To identify which of 14 crystals of space group P2/m that contain molybdenum has a Debye temperature of 279.96 K within 10.00 K, we calculate the candidates one at a time with PET-MAD-S 1.6 in UPET. Each candidate's mean atomic mass, known in advance, appears in the table below.

| candidate | mean atomic mass (u) |
|---|---|
| W3MoSi8 | 72.68 |
| TaNbMo2 | 116.44 |
| NbW2MoSi8 | 65.10 |
| VMo3N4 | 49.35 |
| MgNbMo2 | 77.28 |
| ScVMo2 | 71.95 |
| ZrHfMo2N4 | 64.71 |
| NbVMo2O8 | 38.65 |
| ZrWMo2N4 | 65.37 |
| Ta2Mo2CN | 96.64 |
| TaRe2Mo | 162.33 |
| TaWMo2 | 139.17 |
| Ti2NbMoN4 | 42.58 |
| HfNbMo2N4 | 64.92 |

We rely on earlier results for crystals of space group P2/m that contain molybdenum, in which a higher mean atomic mass mostly accompanies a lower Debye temperature, to select among the candidates.

The first candidate, Ta2Mo2CN, gives 368.24 K.

Since the result is too high, the next candidate has a higher mean atomic mass. For TaNbMo2 (116.44 u), we obtain 308.18 K.

The straight line through the last two results meets the target at a mean atomic mass of about 125.74 u, so TaWMo2, with 139.17 u, comes next. It gives 337.53 K.

The calculation for TaWMo2 runs against the rule of thumb and moves away from the target, so factors besides mean atomic mass play a role. We continue. Being above the target, this points to a crystal with a higher mean atomic mass, and TaRe2Mo, at 162.33 u, yields 284.76 K.

This crystal meets the requirement, and no further candidates need checking.